Which of the crystals of two elements has the shear modulus we need

Among 13 crystals of two elements, the aim was to find one whose shear modulus is 47.28 GPa, give or take 5.00 GPa. Each candidate was calculated in turn with PBE, using SIESTA 5.4.2. For each candidate, the mean nearest-neighbour distance is known from earlier work, and I've listed it below.

```json
[
  {"candidate": "In2Pt", "structure": "antifluorite", "mean nearest-neighbour distance (Å)": 2.82},
  {"candidate": "AlN", "structure": "wurtzite", "mean nearest-neighbour distance (Å)": 1.91},
  {"candidate": "NbMo", "structure": "CsCl type", "mean nearest-neighbour distance (Å)": 2.80},
  {"candidate": "ScCu", "structure": "CsCl type", "mean nearest-neighbour distance (Å)": 2.81},
  {"candidate": "AlIn", "structure": "R-3m", "mean nearest-neighbour distance (Å)": 3.11},
  {"candidate": "BaLi5", "structure": "P6/mmm", "mean nearest-neighbour distance (Å)": 3.15},
  {"candidate": "YN", "structure": "rock salt", "mean nearest-neighbour distance (Å)": 2.46},
  {"candidate": "TaSi", "structure": "Cmmm", "mean nearest-neighbour distance (Å)": 2.60},
  {"candidate": "WAs", "structure": "I4_1md", "mean nearest-neighbour distance (Å)": 2.58},
  {"candidate": "In2Au", "structure": "antifluorite", "mean nearest-neighbour distance (Å)": 2.90},
  {"candidate": "TaMo", "structure": "CsCl type", "mean nearest-neighbour distance (Å)": 2.80},
  {"candidate": "TiSi", "structure": "Cmmm", "mean nearest-neighbour distance (Å)": 2.64},
  {"candidate": "Mg3Bi", "structure": "Cu3Au type", "mean nearest-neighbour distance (Å)": 3.27}
]
```

Among crystals of two elements, a larger mean nearest-neighbour distance usually goes with a lower shear modulus, at least in earlier results. That steered which candidates I picked.

1. The first candidate was WAs, with a shear modulus of 79.68 GPa.
2. Too high, so I moved to a crystal with a larger mean nearest-neighbour distance, namely In2Pt (2.82 Å), which gave 24.64 GPa.
3. Being below the target, this pointed towards a smaller mean nearest-neighbour distance, so I took TiSi next, with a mean nearest-neighbour distance of 2.64 Å, and got 45.79 GPa.

So this is the crystal in question, and the search ended after three runs.